Finding a match for a given maximum zone-centre phonon frequency without LO shift in crystals that contain calcium

This memo tracks a search over 14 crystals that contain calcium. Target maximum zone-centre phonon frequency without LO shift: 366 cm⁻¹, within 30 cm⁻¹. Runs use PBE in VASP 6.6.1, one crystal at a time.

Earlier calculations give the mean nearest-neighbour distance of each candidate:

\begin{tabular}{lrr}
\hline
candidate & structure & mean nearest-neighbour distance (Å) \\
\hline
CaCrO4 & I4\_1/amd & 1.78 \\
Ca3PbO & Pm-3m & 2.64 \\
BaCaLaAsO6 & F-43m & 2.14 \\
CaPd2 & cubic Laves & 2.89 \\
Ca2ZrHfO6 & P4mm & 2.10 \\
CaMgSi & Pnma & 2.86 \\
Ca3SiO & Pm-3m & 2.56 \\
Ca3SnO & Pm-3m & 2.63 \\
KCaF3 & cubic perovskite & 2.43 \\
CaMgHN & I4\_1md & 2.22 \\
Ca3PN & Pm-3m & 2.56 \\
Ca3GeO & Pm-3m & 2.57 \\
Ca2ZrHfO6 & P4/mmm & 2.22 \\
CsCaF3 & cubic perovskite & 2.48 \\
\hline
\end{tabular}

Earlier results on crystals that contain calcium are used here. In that group, the maximum zone-centre phonon frequency without LO shift is mostly lower where the mean nearest-neighbour distance is larger.

We start with Ca2ZrHfO6 (P4mm). Result: 808 cm⁻¹. Above target. Next candidate: Ca3GeO, whose mean nearest-neighbour distance is larger at 2.57 Å. Result: 326 cm⁻¹. The value falls short. A crystal with a smaller mean nearest-neighbour distance should help. Ca3SiO, at 2.56 Å, gives 338 cm⁻¹. Result accepted: Ca3SiO, with 338 cm⁻¹. Total: three runs.